Target: a maximum gap near the Fermi level of 2.9 eV ± 0.1 eV. Candidates: 15 point defects in crystals that contain lead. Method: PBE, Quantum ESPRESSO, one candidate per run.

The candidates and their distance to the site's neighbours, as obtained in earlier calculations, are set out below.

```
candidate    crystal structure                      defect  mean distance to neighbours (Å)
SnPb3S4                 P4/mmm                       25% I                            3.212
CaTi2PbO6                 P4mm  Ba-doped, cell of 40 atoms                            2.776
Pb3TeSe2                  C2/m  Bi-doped, cell of 30 atoms                            3.211
SrAg4PbO4                   C2  Cl-doped, cell of 30 atoms                            2.592
Ba2PbO4                 I4/mmm                        5% F                            2.565
Li2MgPbP2O8                P-3                     12.5% N                            1.660
ZrTiPb2O6                 P4mm                    16.7% Cl                            2.485
PbSe                 rock salt                    6.25% Bi                            3.036
Pb6Te5Se                  C2/m  Sb-doped, cell of 24 atoms                            3.180
PbTiO3                    P4mm  Cl-doped, cell of 30 atoms                            2.451
SnPbTeS                    R3m  As-doped, cell of 28 atoms                            3.007
BaZr2PbO6                 Pmm2                     8.33% F                            2.237
La2SnPbO6                  R-3  In-doped, cell of 40 atoms                            2.461
La2TiPbO6                  R-3  Bi-doped, cell of 40 atoms                            2.237
PbS                  rock salt  As-doped, cell of 32 atoms                            2.998
```

Within point defects in crystals that contain lead, the distance to the site's neighbours and the maximum gap near the Fermi level have so far tended to move in opposite directions, those with a larger distance to the site's neighbours mostly having a smaller maximum gap near the Fermi level. This informs the selection.

The first candidate is PbSe with 6.25% Bi, and its maximum gap near the Fermi level comes out at 0.3 eV. Too low. Moving to a smaller distance to the site's neighbours, the search takes Li2MgPbP2O8 with 12.5% N, whose distance to the site's neighbours is 1.660 Å, and obtains 2.9 eV. The result matches the target of 2.9 eV, so this crystal is the one looked for, found after two runs.